Matching a target density among crystals that contain scandium

Target: a density of 3.484 g/cm³, within 0.200 g/cm³. Candidates: 9 crystals that contain scandium. Method: PET-OMat-S in UPET 0.3.1, one calculation per candidate. Here is the mean atomic mass of every candidate, which is known beforehand.

| candidate | mean atomic mass (u) |
|---|---|
| ScTaMo4 (F-43m) | 101.6 |
| Sc3GaN4 (Imma) | 32.6 |
| ScAlSb2 (R3m) | 78.9 |
| Sc2BN3 (P6_3mc) | 23.8 |
| YScGaN3 (P3m1) | 40.9 |
| ScB3N4 (Amm2) | 16.7 |
| Sc2BN3 (C2/m) | 23.8 |
| Rb2KScF6 (Fm-3m) | 36.9 |
| ScTaO4 (C2/c) | 48.3 |

For crystals that contain scandium, earlier data suggest the mean atomic mass and the density mostly rise together: a higher mean atomic mass usually means a higher density. This steers the search.

1. For the first candidate, Sc3GaN4, the calculated density is 4.836 g/cm³.
2. The result is above the target. Moving to a lower mean atomic mass, we try ScB3N4 (16.7 u), which gives 3.362 g/cm³.

That is a match, which ends the search after two runs.